**Pressure and the melting point of TiSi2 (Fddd)**

At which pressure does the melting point of TiSi2 (Fddd) reach 1870 K, within 6 K? Calculations with r2SCAN in VASP 6.6.1 answer this. Melting was simulated with a machine-learned potential, and the result corrected to r2SCAN. The calculations can be done at 0, 1.5, 3 and 4.5 GPa only.

First, a run at 0 GPa. It gives 1746 K. The search started from an extreme setting. That run gave a value that was too low. All remaining settings therefore lie on one side. The next choice was 3 GPa, which gave 1870 K. This is close enough to the target of 1870 K. The search stops here.